# Setting the maximum zone-centre phonon frequency without LO shift of ScTaPb2O6 (Amm2) through the biaxial strain in the (010) plane

The goal is a maximum zone-centre phonon frequency without LO shift of 714.48 cm⁻¹ for ScTaPb2O6 (Amm2), within 3.00 cm⁻¹. We look for the biaxial strain in the (010) plane that gives it. The runs use PBEsol in the unnamed code. The catch is that runs exist for 0, +1.2, +2.4 and +3.6 % and for nothing in between.

Start with 0 %. The value comes out at 741.56 cm⁻¹. With the extreme setting yielding an excessive value in the first run, the remaining candidates all lie on a single side. The subsequent calculation at +2.4 % returns 690.40 cm⁻¹. From a straight line through the last two runs, the target sits at roughly +1.3 %. Running at +1.2 %, the closest option, gives 713.97 cm⁻¹. This is close enough to 714.48 cm⁻¹. We are done, after three runs.